At which share of Se replaced by Sb does the lattice parameter a of CdSe (wurtzite) come to 4.3427 Å, within 0.0003 Å? I tried to answer this with r2SCAN calculations in VASP 6.6.1. The settings available to me were limited to 0, 5.56, 12.5 and 25 %.

At 0 %, the result is 4.3436 Å. At the edge of the available range, the first setting gives a value above the target. The search is thus restricted to one side. Setting 12.5 % is tried next and yields 4.3382 Å. 0 % and 12.5 % lie on either side of the target, so 5.56 % is the natural next step. It gives 4.3428 Å. That is close enough to the target of 4.3427 Å, so the search ends after three runs. Interpolated between the runs, the point of exactly 4.3427 Å comes at about 5.71 %.